We seek a crystal with a minimum direct gap of 0.92 eV, within 0.10 eV, among 10 crystals of three elements. Each candidate is calculated in turn with vdW-DF-cx, using SIESTA. The formation energy of every candidate is known from earlier calculations. The following table collects these values.

| candidate | structure | formation energy (eV/atom) |
|---|---|---|
| Na2NiO2 | Immm | -1.2956 |
| ZrSiC2 | P6_3mc | -0.0219 |
| GaIn3S6 | R3 | -0.6825 |
| CsPbF3 | Amm2 | -2.6856 |
| CsPbF3 | cubic perovskite | -2.7055 |
| TaVO5 | P2_1/m | -2.7279 |
| CsPbBr3 | cubic perovskite | -1.6506 |
| GeBi4Te7 | P-3m1 | -0.2232 |
| Li2ZnO2 | P2_1/c | -1.7486 |
| MgSiP2 | Pna2_1 | -0.4067 |

For crystals of three elements, the minimum direct gap has mostly decreased as the formation energy increased in earlier results. The choice of the next candidate follows this pattern.

First, CsPbF3 (cubic perovskite) is examined. Its minimum direct gap is 2.86 eV. This result is too high. A crystal with a higher formation energy is taken next. This is MgSiP2, with a formation energy of -0.4067 eV/atom, and it gives 1.88 eV. The value exceeds the target, so the search moves to a higher formation energy. The next candidate, ZrSiC2, has -0.0219 eV/atom. It yields 0.86 eV. This is the crystal that was looked for. No further candidate needs to be examined.